Search among 11 crystals of two elements for a shear modulus of 86 GPa, within 4 GPa. Each candidate is calculated separately with revPBE, using SIESTA 5.4.2. For each candidate, the mean nearest-neighbour distance is already available from previous calculations:

```
candidate,mean nearest-neighbour distance (Å)
GaRu (CsCl type),2.645
BaSr (CsCl type),4.173
BaSr3 (Fm-3m),4.138
WO3 (P6/mmm),1.925
CoSi2 (fluorite),2.334
NbIr3 (Cu3Au type),2.781
HfRu (CsCl type),2.826
FePd3 (Cu3Au type),2.766
LaBi (NiAs type),3.401
Li3Au (Fm-3m),2.740
TaNb (Cmmm),2.883
```

Earlier results for crystals of two elements show that those with a larger mean nearest-neighbour distance mostly have a lower shear modulus. This guides the choice of the next candidate. For BaSr3, the first candidate, the calculated shear modulus is 12 GPa. The value is below the target. The next candidate, LaBi, has a smaller mean nearest-neighbour distance of 3.401 Å and yields 21 GPa. Too low. Next is a crystal with a smaller mean nearest-neighbour distance, namely GaRu (2.645 Å), which gives 84 GPa. The tolerance is met, and the search ends with this crystal.